Target: a density of 3.84 g/cm³ ± 0.01 g/cm³ for Na12CuAgAu2O8 (Amm2), by adjusting the biaxial strain in the (001) plane. Calculations: PBE, the unnamed code. The calculations can be run at -3, -2, -1 and 0 % and at no other settings.

The first run, at 0 %, gives 3.66 g/cm³. The value so far is too low. Since stretching a crystal usually lowers its density, the next setting is -2 %, which gives 3.78 g/cm³. A straight line through the last two runs reaches the target at about -3.0 %. The nearest available setting is -3 %, which gives 3.84 g/cm³. This meets the target of 3.84 g/cm³ within tolerance, and the search ends after three runs in total.

The runs discussed on this page are summarised in the table below, in the order they were made.

<table>
<tr><th>strain (%)</th><th>density (g/cm³)</th></tr>
<tr><td>0</td><td>3.66</td></tr>
<tr><td>-2</td><td>3.78</td></tr>
<tr><td>-3</td><td>3.84</td></tr>
</table>